For AlN (wurtzite), which biaxial strain in the (0001) plane brings the volume per atom to 10.493 Å³, within 0.010 Å³? We calculate it with r2SCAN+D3(BJ), using GPAW. The available runs are at -0.5, 0, +0.5 and +1 % only.

Run one, at 0 %: 10.353 Å³. We are too low at the moment. We know that stretching a crystal usually gives it more volume. That points to +1 %, which gives 10.499 Å³. That lands within the tolerance around the target 10.493 Å³, and we stop.